Tuning the uniaxial stress of Ni5Pt2IrSi8 (Pm) by strain along [010] under uniaxial stress

For Ni5Pt2IrSi8 (Pm), the aim is a uniaxial stress of -1.484 GPa within 0.100 GPa, reached by varying the strain along [010] under uniaxial stress. The runs use PET-OMat-S in UPET 0.3.1. Calculations are available only at the settings -1.6, -0.8, +0.8 and +1.6 %.

The first run, at -0.8 %, gives -0.858 GPa. It is known that more stretching needs more tensile stress. As the result so far is too high, the search moves to -1.6 %, where the value is -1.474 GPa. The target of -1.484 GPa is thereby met within the tolerance, and the search ends after two runs.